We want to find the biaxial strain in the (001) plane at which KNO3 (Pnma) has a minimum direct gap of 2.744 eV, to within 0.006 eV, using LDA calculations in VASP 6.6.1. Calculations are available only at the following settings: 0, +1, +2 and +3 %.

Starting at 0 %, the result is 2.726 eV. The opening run was placed at the edge of the range of settings. Its result fell short of the target, which leaves only the settings on one side to explore. Moving to +1 % gives 2.758 eV. No available setting reaches the target of 2.744 eV within the tolerance. The neighbouring settings 0 % and +1 % give results on either side of the target, but both fall outside it. The closest is +1 %, with 2.758 eV. A straight line between the two results would reach the target at about +0.6 %.